# A target volume per atom among crystals that contain aluminium

The aim was to find, among 14 crystals that contain aluminium, one whose volume per atom is 24.40 Å³ to within 0.70 Å³, calculating candidates one after another with PET-MAD-S 1.6 in UPET 0.3.1. The table gives the known mean atomic mass of every candidate.

```
candidate    structure  mean atomic mass (u)
ZnAl              R-3m                    46
AlGa2P3         P6_3mc                    43
AlGa4Sb4N           Cm                    81
Al4AsN3             Cm                    28
Al3InP4             Pm                    40
ScAlInN3          Imm2                    38
AlGaIn2S6           R3                    52
V2Al            I4/mmm                    43
Ti2NbAl3         P-3m1                    45
AlWC2             P3m1                    59
AlGaCdTe4          I-4                   103
Al5Co2            C2/m                    36
AlGa3In2Sb6         Cm                   100
AlGa3InAs5        Imm2                    73
```

Earlier results for crystals that contain aluminium show that those with a higher mean atomic mass mostly have a larger volume per atom, which guides the choice among these candidates. Starting with AlGaCdTe4, we obtain 32.88 Å³. Since the result is too high, we chose AlGa3InAs5, whose mean atomic mass is lower at 73 u, and obtained 23.92 Å³. This is within the tolerance, so the crystal sought has been found after two runs.